## Screening films that contain oxygen by maximum atomic spin moment

Which of 8 films that contain oxygen has a maximum atomic spin moment of 0.9 μB, within 0.2 μB? The maximum atomic spin moment is calculated with PBE in CP2K for one candidate at a time. The table below lists the density of states near the Fermi level of each candidate, taken from calculations made earlier.

| candidate | crystal structure | film | DOS within 0.2 eV of the Fermi level (states/eV per atom) |
|---|---|---|---|
| Sr2VO4(001) | I4/mmm | 6.4 Å | 0.409 |
| SrCdFeO4(001) | – | 12 Å, Cd at the surface | 0.207 |
| MnZn2CdO4(110) | – | 9 Å, Mn at the surface | 0.066 |
| SrMnPbO4(001) | – | 12 Å, Pb at the surface | 0.122 |
| MnZn3O4(10-10) | – | 11 Å, Mn at the surface | 0.056 |
| TiRuO4(010) | Cmmm | 6.7 Å | 0.500 |
| TiNbO4(100) | I-4m2 | 3.9 Å | 0.437 |
| VO2(001) | rutile | 4.3 Å | 0.311 |

Since earlier results for films that contain oxygen mostly pair a higher density of states near the Fermi level with a smaller maximum atomic spin moment, the candidates are chosen accordingly.

The calculation for the first candidate, SrCdFeO4(001), yields 2.9 μB.

The result is too high. The next candidate therefore has a higher density of states near the Fermi level: Sr2VO4(001), at 0.409 states/eV per atom, which gives 0.9 μB.

The result agrees with 0.9 μB within the tolerance, which identifies this crystal as the one sought.